**Tuning the volume per atom of In4AsN3 (Pmm2) by means of the pressure**

At what pressure does the volume per atom of In4AsN3 (Pmm2) reach 15.62 Å³, to within 0.10 Å³? This is answered with a series of PBEsol calculations in VASP. Calculations can be carried out only at 0, 5, 10 and 20 GPa, so any answer is restricted to these settings.

At 0 GPa, the initial run yields 18.02 Å³. Because pressure lowers the volume per atom and the current value is too high, the workflow selects 10 GPa as the next setting. It returns 16.64 Å³. A straight line through the last two runs reaches the target at about 17.4 GPa. The nearest available setting is 20 GPa, which gives 15.68 Å³. As this falls within the tolerance, the search is complete after three runs.